Which thickness of a film with (10-10) faces yields the wanted density of states near the Fermi level for Al3Cu2 (P-3m1)

The density of states near the Fermi level of Al3Cu2 (P-3m1) should come to 0.33 states/eV per atom, within 0.01 states/eV per atom. The thickness of a film with (10-10) faces that achieves this is sought with PBE in VASP. Runs are possible only at 3.6, 7.2, 10.8 and 14.4 Å.

At 7.2 Å, the first result is 0.40 states/eV per atom.
The value exceeds the target. To find the direction, a second run is made at 14.4 Å. Result: 0.33 states/eV per atom.
Here the search ends, since the result is within the tolerance.